## Selecting a crystal with a target shear modulus from crystals of space group Pmm2 that contain arsenic

To identify a crystal with a shear modulus of 22.4 GPa (tolerance 1.0 GPa) among 11 crystals of space group Pmm2 that contain arsenic, PET-OMat-S calculations were run in UPET for one candidate at a time. The formation energy of each candidate, known from earlier calculations, is listed below.

```
candidate      formation energy (eV/atom)
InTlAsP                           -0.0259
Al4SbAs3                          -0.3792
Ga4SbAs2P                         -0.2816
AlIn5As6                          -0.2679
Al3BAsP3                          -0.3367
AlGaIn2Sb2As2                     -0.1876
Al8SbAs7                          -0.4257
Ga4SbAs3                          -0.2673
TaNbAsP                           -0.7669
GaIn3Sb2As2                       -0.1587
In4SbAs3                          -0.1943
```

Earlier results for crystals of space group Pmm2 that contain arsenic showed that those with a higher formation energy mostly had a lower shear modulus. This guided the choice of candidates.

A first calculation for AlGaIn2Sb2As2 yielded a shear modulus of 25.8 GPa. The value was above the target. A crystal with a higher formation energy, GaIn3Sb2As2 at -0.1587 eV/atom, was calculated next and yielded 22.1 GPa. This crystal was therefore the one sought, and the search ended.